Matching a wanted minimum direct gap within crystals of space group C2

Search over 9 crystals of space group C2 for a minimum direct gap of 3.47 eV, within 0.10 eV. One r2SCAN calculation per candidate, run in GPAW. Already available for all candidates is the mean atomic mass:

```
candidate   mean atomic mass (u)
AlIn3As2N2                    69
Ge2SnO6                       40
Nb2Pb3O8                      72
KInP2S7                       40
ScIn3Bi2N6                    74
AlIn3As2P2                    73
MgGe3O7                       32
Ta3NbN4                       86
GeSnO4                        43
```

Earlier results for crystals of space group C2 show that those with a higher mean atomic mass mostly have a smaller minimum direct gap. This guides the choice of the next candidate.

First candidate: AlIn3As2P2, minimum direct gap 1.15 eV. Too low. Ge2SnO6, whose mean atomic mass is 40 u, is lower in mean atomic mass and gives 3.46 eV. That is within the tolerance around the target of 3.47 eV, so this crystal is the answer. The search took two runs.